# In4As3P (Pmm2): finding the share of In replaced by Al that gives the wanted formation energy

Our target is a formation energy of −0.2309 eV/atom for In4As3P (Pmm2), within 0.0100 eV/atom. We vary the share of In replaced by Al and calculate each setting with PBE in VASP 6.6.1. At present the workflow accepts just the settings 0, 25, 50, 75 and 100 %.

Our first run uses 75 % and returns −0.4361 eV/atom. Too low so far. To learn which way to go, we add a run at 25 %, which gives −0.2958 eV/atom. A straight line through the last two runs reaches the target at about 2 %. The nearest available setting is 0 %, and it gives −0.2340 eV/atom. That meets the tolerance, and the search for −0.2309 eV/atom ends here.

For reference, the table below gives each run described so far, in the order of execution.

\begin{tabular}{lr}
\hline
share replaced (\%) & formation energy (eV/atom) \\
\hline
75 & -0.4361 \\
25 & -0.2958 \\
0 & -0.2340 \\
\hline
\end{tabular}